Goal: the strain along [001] under uniaxial stress at which the volume per atom of Mg2Pb (antifluorite) reaches 26.38 Å³, within 0.03 Å³. Calculations use PBEsol in VASP. The choice is limited to -3, -1.5, 0, +1.5 and +3 %. Runs at other settings are not possible.

Run 1, at 0 %: 26.54 Å³.

Current value: too high. Since stretching a crystal usually gives it more volume, the search moves toward -3 %. The run at -3 % gives 26.22 Å³.

By a straight line through the last two results, the target lies near -1.5 %. -1.5 % is the closest setting available. It yields 26.38 Å³.

This lies within the tolerance. The search ends.